I have 11 crystals of three elements to choose from and want one with a longitudinal speed of sound of 7.408 km/s, within 0.200 km/s. The longitudinal speed of sound is calculated with PET-OMat-S in UPET 0.3.1, candidate by candidate.

For every candidate I already know the mean atomic mass, as the following table shows.

\begin{tabular}{lrr}
\hline
candidate & structure & mean atomic mass (u) \\
\hline
NbCr3C4 & C2/m & 37.1 \\
PdMoSi2 & P4/mmm & 64.6 \\
Al2PN & P-4m2 & 24.7 \\
ZnPbTe2 & R-3m & 131.9 \\
Zn3Hg2S5 & R3m & 75.8 \\
Ni2Cu2Rh & I4/mmm & 69.5 \\
Al2CoCu2 & R3m & 48.0 \\
LaNiCu4 & Cmmm & 75.3 \\
CoNiPd2 & P3m1 & 82.6 \\
FeCoB2 & Pmn2\_1 & 34.1 \\
K4SeS & R-3m & 44.6 \\
\hline
\end{tabular}

I choose the next candidate using a trend from earlier results: in crystals of three elements, a higher mean atomic mass mostly comes with a lower longitudinal speed of sound.

I begin the search with FeCoB2 and obtain a longitudinal speed of sound of 8.003 km/s. The result lies above the target. Next I take Al2CoCu2, with a higher mean atomic mass of 48.0 u, and obtain 5.506 km/s. The linear estimate from the last two results is a mean atomic mass of about 37.4 u. Among the remaining crystals, NbCr3C4 with 37.1 u is nearest, and its result is 7.500 km/s. This candidate is the one I wanted, found after three runs.